This section searches for the strain along [100] under uniaxial stress at which SrLi2SnS4 (I-42m) has a volume per atom of 21.80 Å³, within 0.02 Å³. The runs use PBEsol in the unnamed plane-wave code. At present, the runs are limited to -1.2, 0, +1.2 and +2.4 %.

The search opens with a run at 0 %, which gives 21.63 Å³. So far the result is too low, and stretching a crystal usually gives it more volume. This points to +1.2 % as the next setting. It gives 21.73 Å³.

The last two runs, joined by a straight line, point to about +2.0 %. The nearest setting available is +2.4 %, and it gives 21.84 Å³. Although the target of 21.80 Å³ lies between the results for +1.2 % and +2.4 %, no available setting reaches it within the tolerance. These two settings are neighbours. The closest result belongs to +2.4 %, at 21.84 Å³, and interpolating linearly gives about +2.0 % for the target.